We want the biaxial strain in the (001) plane at which ZnSnTeSe (Pm) has a density of 5.631 g/cm³, within 0.020 g/cm³. To find it, runs are made with r2SCAN in VASP. Runs are possible at -3, -2, -1 and 0 % and at no other settings.

The first run, at 0 %, gives 5.322 g/cm³. As things stand the result is too low. We know that stretching a crystal usually lowers its density, and this points towards -1 %. That setting gives 5.414 g/cm³. The last two points, joined by a straight line, reach the target at about -3.4 %. The closest available setting, -3 %, gives 5.626 g/cm³. That is close enough to the target to count, and the search ends here.